The strain along [001] under uniaxial stress at which MgO (P4_2/mnm) reaches a given uniaxial stress

This part of the data set asks at which strain along [001] under uniaxial stress the uniaxial stress of MgO (P4_2/mnm) reaches 1.06 GPa, within 0.20 GPa. The answer comes from calculations with PBEsol in VASP 6.6.1. Within this data set, results can only be looked up at -2, -1, +1 and +2 %.

The first run, at −1 %, gives −1.26 GPa.
We know that more stretching needs more tensile stress. With the value so far too low, the next run is placed at +1 %. It gives 1.16 GPa.
This is within the tolerance, and the search ends after two runs.